I sought the biaxial strain in the (0001) plane at which the in-plane stress of Ga2AsN (P3m1) reaches 1.4 GPa within 0.3 GPa, using MACE-MPA-0+D3(BJ) calculations in MACE. Calculations can be carried out only at the following settings: -2.4, -1.2, +1.2 and +2.4 %.

The initial calculation at -1.2 % resulted in -1.5 GPa. It is known that more stretching needs more tensile stress. As my value so far was too low, I moved to +2.4 %, where the calculation gave 3.1 GPa.

A straight line through the last two runs reaches the target at about +1.1 %. The nearest available setting is +1.2 %, which gave 1.6 GPa. With this value inside the tolerance, I stopped the search after three runs in total.